At which share of Ir replaced by Rh does the entropy at 298 K of Ir (fcc) reach 33.11 J/(K·mol of atoms), within 0.20 J/(K·mol of atoms)? Calculations with PET-OMAD-S in UPET are used to answer this. Calculations are available at 0, 25, 50, 75 and 100 % and at no other settings.

At 0 %, the starting point, the result is 34.22 J/(K·mol of atoms). The first run was placed at one end of the range of settings, and its result came out too high. Only settings on one side are left to try, so the search moves to 50 %, which gives 32.12 J/(K·mol of atoms). Fitting a straight line to the last two runs gives an estimate of about 26 % for the target. With 25 % as the nearest available setting, the result is 33.23 J/(K·mol of atoms). That is close enough to the target of 33.11 J/(K·mol of atoms), so no further run is needed.